Using r2SCAN+rVV10 in VASP 6.6.1, I searched for the pressure that gives SnSb2Te4 (R-3m) a volume per atom of 32.6 Å³, within 0.2 Å³. My calculations cover 0, 1.5, 3, 4.5 and 6 GPa and nothing else.

The first run, at 6 GPa, gives 29.0 Å³.

Because pressure lowers the volume per atom and the current value is too low, the next setting to try is 4.5 GPa. It gives 29.7 Å³.

A linear estimate gives about -1.7 GPa. The nearest setting to that is 0 GPa, where the result is 32.7 Å³.

With this, the search is done. The result is within the tolerance, and it took three runs.